Find the biaxial strain in the (001) plane for which the density of CaF2 (fluorite) equals 3.215 g/cm³, within 0.004 g/cm³. The calculations use PET-MAD-S 1.6+D3(BJ) and run in UPET 0.3.1. The allowed settings are -1, -0.5, 0, +0.5 and +1 %. We cannot run a calculation at any other setting.

The first run is at 0 %. It gives 3.236 g/cm³. The value so far is too high. We know that stretching a crystal usually lowers its density. So the next setting is +1 %, on the side this points to. It gives 3.197 g/cm³. Draw a straight line through the last two results. It meets the target near +0.54 %. We run at +0.5 %, the closest setting. The result is 3.217 g/cm³. The result lies within the tolerance. We are done after three runs.